Screening crystals of two elements by effective electron mass

In this exercise, the effective electron mass of 11 crystals of two elements is calculated one at a time with LDA in SIESTA 5.4.2 until one comes within 0.020 mₑ of 0.636 mₑ. Known from earlier calculations, the band gap of each candidate is given in the following table.

| candidate | structure | band gap (eV) |
|---|---|---|
| SnO2 | P6_3/mmc | 1.17 |
| Nb2O5 | C2/c | 2.49 |
| IrAs2 | P2_1/c | 0.82 |
| SnC | P6_3mc | 1.17 |
| TiO2 | P4_2/nmc | 2.31 |
| Al4C3 | R-3m | 1.27 |
| BaTe | rock salt | 1.77 |
| SnO2 | P6_222 | 1.77 |
| AlN | wurtzite | 4.64 |
| CdTe | wurtzite | 0.74 |
| Ga2O3 | R-3c | 2.80 |

To pick the next candidate, we use a trend seen in earlier results for crystals of two elements: a larger band gap mostly comes with a larger effective electron mass. As a first candidate, Al4C3 gives 0.345 mₑ. With the value below the target, TiO2 is chosen for its larger band gap of 2.31 eV. It yields 0.633 mₑ. The search among the candidates therefore ends with this crystal, whose result lies within the tolerance.